The task is to pick from 14 crystals of three elements the one whose minimum direct gap comes within 0.2 eV of 4.7 eV. Calculations with PW91 in VASP are run for one candidate at a time. The crystal structures used here had been relaxed beforehand with another method, PBEsol.

Before any calculation, the mean atomic mass of all candidates is known. It is listed below.

| candidate | mean atomic mass (u) |
|---|---|
| SnSiO4 (P2) | 35 |
| CaTeO4 (P6_222) | 39 |
| HfSiO4 (P2) | 45 |
| ZrHfSe4 (P-4m2) | 98 |
| LiAlBr4 (Cmmm) | 59 |
| CoRh2O4 (spinel) | 47 |
| Si2N2O (Cmc2_1) | 20 |
| Mg2Cd3Te5 (Imm2) | 102 |
| Ge2N2O (Cmc2_1) | 38 |
| HfTiO4 (I-4m2) | 48 |
| ZrHfO4 (P2_1/m) | 56 |
| In3AsP2 (P3m1) | 80 |
| Si2GeO6 (C222) | 25 |
| CdPtH6 (R-3) | 39 |

For crystals of three elements, earlier results indicate that mean atomic mass and minimum direct gap mostly run against each other. A higher mean atomic mass tends to mean a smaller value of minimum direct gap, and we let this steer the search.

First we calculate CdPtH6 and obtain a minimum direct gap of 2.5 eV. This is too low, so we turn to a crystal with a lower mean atomic mass: Si2N2O, whose mean atomic mass is 20 u. It gives 5.0 eV. A linear estimate from the last two points places the target at a mean atomic mass of roughly 22 u. We therefore take Si2GeO6 (25 u), the nearest of those left, and obtain 4.7 eV. This crystal is therefore the one we were looking for.